Target band gap within crystals that contain silicon

Which of these 17 crystals that contain silicon has a band gap of 5.796 eV, give or take 0.200 eV? We work through them one by one with r2SCANh runs in VASP 6.6.1. Before these calculations, all structures had been relaxed with r2SCAN.

We already have the mean atomic mass for all candidates, listed here:

| candidate | structure | mean atomic mass (u) |
|---|---|---|
| BaTiSi3O9 | P-6c2 | 30 |
| SiGe7 | Pmn2_1 | 67 |
| SiGe | P-6m2 | 50 |
| HfTiSi2O8 | Pmmm | 34 |
| CrSi2 | P6_222 | 36 |
| ZrSiO4 | R-3m | 31 |
| SiGe | zinc blende | 50 |
| CdSiAsP | I2_12_12_1 | 62 |
| La2Si2O7 | C2/m | 41 |
| Y2Si2O7 | C2/m | 31 |
| Si3N4 | P6_3/m | 20 |
| YZnSiN3 | Cc | 37 |
| Ca6SiSnO2 | P4/mmm | 42 |
| SiGe5 | P-3m1 | 65 |
| LaYSi2O7 | C2 | 36 |
| MgSiAsP | I2_12_12_1 | 40 |
| ZnSiO3 | R3c | 28 |

Among crystals that contain silicon, a higher mean atomic mass mostly goes with a smaller band gap in earlier results. We use that to guide the choice.

We started with HfTiSi2O8. Its band gap comes out at 2.858 eV. Too low, so we chose ZnSiO3, with a lower mean atomic mass of 28 u. It gives 5.537 eV. That falls short. Trying a lower mean atomic mass with Si3N4 (20 u) gives 5.773 eV. This is the crystal we were looking for, found after three runs.